The question here is which of 13 crystals that contain sulfur has a density of 4.590 g/cm³, within 0.100 g/cm³. We calculate the density for one candidate at a time, using PET-MAD-S 1.6+D3(BJ) in UPET. For every candidate we already know the mean atomic mass, as listed below.

```
candidate          mean atomic mass (u)
ZrSeS (C2/m)                       67.4
GaInS2 (Pm)                        62.2
Bi4Te4SeS (C2/m)                  145.7
MgZn5S6 (Cm)                       45.3
AlGaIn2S6 (P-6m2)                  51.9
Ga4Tl4Se7S (Pm)                   105.1
HfSnS4 (P2/m)                      70.9
Rb8Se3S (Pm-3m)                    79.4
Mg3HgSe2S2 (Pmm2)                  61.9
CdHgS2 (Pmn2_1)                    94.3
Cd4Se3S (Pm)                       89.8
TiSnS4 (P-3m1)                     49.1
TiPbSO2 (P4/mmm)                   63.8
```

Among crystals that contain sulfur, a higher mean atomic mass mostly goes with a higher density, according to earlier results. This guided which candidate to try next.

First we calculate AlGaIn2S6 and obtain 4.174 g/cm³. Too low, so we move to a higher mean atomic mass. The candidate Mg3HgSe2S2 has 61.9 u and gives 4.132 g/cm³. The result for Mg3HgSe2S2 moved away from the target, against the rule of thumb, so the mean atomic mass is not all that counts. We continue the search. To bring the value up, we take HfSnS4, which has a higher mean atomic mass (70.9 u). This gives 5.182 g/cm³. A linear estimate from the last two results gives a mean atomic mass of about 65.8 u. The closest remaining candidate is ZrSeS, at 67.4 u. It gives 4.627 g/cm³. That matches the target of 4.590 g/cm³, and the search stops after four runs.